One candidate at a time, PBE+U runs in SIESTA 5.4.2 look for a crystal among 13 crystals that contain calcium with a mean nearest-neighbour distance of 2.0983 Å, within 0.0100 Å. Each candidate's mean atomic mass is known beforehand and listed below.

| candidate | structure | mean atomic mass (u) |
|---|---|---|
| SrCaHf2O6 | P4/mmm | 58.07 |
| SrCaTi2O6 | Pmm2 | 31.94 |
| SrCaHf2O6 | Imm2 | 58.07 |
| CaTiO3 | Imma | 27.19 |
| CaTiO3 | Amm2 | 27.19 |
| Cs2CaV4O12 | P4/mmm | 36.93 |
| CsCaF3 | cubic perovskite | 46.00 |
| CaCoSi2O6 | C2/c | 25.12 |
| CaTiO3 | cubic perovskite | 27.19 |
| SrCaZr2O6 | Imm2 | 40.61 |
| SrCaSn2O6 | Imm2 | 46.11 |
| SrCaZr2O6 | P4/mmm | 40.61 |
| CaZrO3 | Imma | 35.86 |

Among crystals that contain calcium, those whose mean atomic mass is higher have mostly shown a larger mean nearest-neighbour distance in earlier results. The search uses this as a guide.

The search starts with CaZrO3, which gives 2.1538 Å. This is too high. The next candidate should have a lower mean atomic mass. SrCaTi2O6, at 31.94 u, gives 2.1045 Å. The result meets the target of 2.0983 Å, which ends the search with this crystal.